### Search for the pressure that yields a specified Fermi velocity in AlRu (CsCl type)

The question addressed here is which pressure yields a Fermi velocity of 5.883 ×10⁵ m/s for AlRu (CsCl type), within 0.008 ×10⁵ m/s. It is answered by LDA calculations in SIESTA. The set of settings for which runs are possible is limited to 0, 2, 4 and 6 GPa.

Starting at 2 GPa, the calculation yields 5.776 ×10⁵ m/s. A second run is required because the first value lies below the target and a single point does not indicate the direction. At 4 GPa, 5.832 ×10⁵ m/s is obtained. A linear estimate from the last two runs places the target at about 5.8 GPa. The calculation is therefore performed at 6 GPa, the closest available setting, and yields 5.888 ×10⁵ m/s. This result meets the target within the tolerance. The search was accordingly concluded, three runs having been made in all.